Which of 10 crystals with the spinel structure has a mean nearest-neighbour distance of 1.99 Å, within 0.01 Å? We calculate the mean nearest-neighbour distance one candidate at a time with PBEsol in Quantum ESPRESSO.

The following table gives the known mean atomic mass of every candidate.

| candidate | mean atomic mass (u) |
|---|---|
| ZrSi2N4 | 29 |
| MnRh2O4 | 46 |
| Ti2MnO4 | 31 |
| Rb2MoO4 | 47 |
| LiNb2O4 | 37 |
| CaCo2Se4 | 68 |
| AlNi2O4 | 30 |
| FeNi2Se4 | 70 |
| Li2WO4 | 37 |
| ZnIn2O4 | 51 |

Prior data on crystals with the spinel structure link a higher mean atomic mass with a larger mean nearest-neighbour distance in most cases. This relation directs the search.

1. We start with ZrSi2N4, which gives 1.94 Å.
2. Too low: the next candidate needs a higher mean atomic mass. Ti2MnO4, at 31 u, yields 1.99 Å.

With the target of 1.99 Å met, this crystal is the one sought, found after two runs.